The search looked for a maximum zone-centre phonon frequency without LO shift of 212.3 cm⁻¹, within 20.0 cm⁻¹, among 10 crystals with the zinc-blende structure. Each candidate was calculated in turn in UPET at the PET-OMat-S level.

Earlier calculations had given the bulk modulus for each candidate, listed in the table below.

| candidate | bulk modulus (GPa) |
|---|---|
| SiGe | 72.4 |
| HgS | 47.0 |
| ZnS | 69.5 |
| CdS | 53.5 |
| AgI | 26.3 |
| SnC | 118.8 |
| ZnTe | 41.0 |
| BAs | 127.5 |
| ZnO | 128.1 |
| ZnSe | 55.6 |

The search was guided by a trend seen earlier for crystals with the zinc-blende structure: where the bulk modulus was higher, the maximum zone-centre phonon frequency without LO shift was mostly higher as well.

First, AgI was taken, giving a maximum zone-centre phonon frequency without LO shift of 88.8 cm⁻¹.

To raise the value, CdS was calculated next, its bulk modulus being 53.5 GPa and thus higher. The result was 216.8 cm⁻¹.

The crystal therefore met the requirement, and the search stopped here.